# Which of the crystals that contain aluminium has the maximum zone-centre phonon frequency without LO shift I was after

I wanted to find, among 13 crystals that contain aluminium, one with a maximum zone-centre phonon frequency without LO shift of 361 cm⁻¹ give or take 10 cm⁻¹. Each candidate was calculated in turn with PET-OMat-S in UPET 0.3.1. The table below gives the known mean atomic mass of each candidate.

```
candidate    structure  mean atomic mass (u)
Cr2AlN        P6_3/mmc                 36.25
Al4CoRh2Ru        P4mm                 59.22
InAlN2            R-3m                 42.45
Al6CoCuMo         I4mm                 42.26
AlFeCu3Pd3       P-4m2                 74.09
TaAl5Si2C4       P-3m1                 35.01
Al4SiGeS10      Pmn2_1                 33.08
AlGaBN3           P3m1                 24.92
Al6Ni4CuPt          Pm                 54.61
TiAl2Mo         P4/mmm                 49.45
Al4As3P            R3m                 45.46
Al6Co2Ni3Cu         Cm                 43.28
AlNi            P4/mmm                 42.84
```

Among crystals that contain aluminium, a higher mean atomic mass has mostly gone with a lower maximum zone-centre phonon frequency without LO shift in earlier results. I relied on that when picking candidates.

The first candidate is Al4As3P, and its maximum zone-centre phonon frequency without LO shift comes out as 427 cm⁻¹. Since the value is too high, the next choice is Al6Ni4CuPt, whose mean atomic mass is higher at 54.61 u. The result is 367 cm⁻¹. That matches 361 cm⁻¹, so this is the crystal I was after, found in two runs.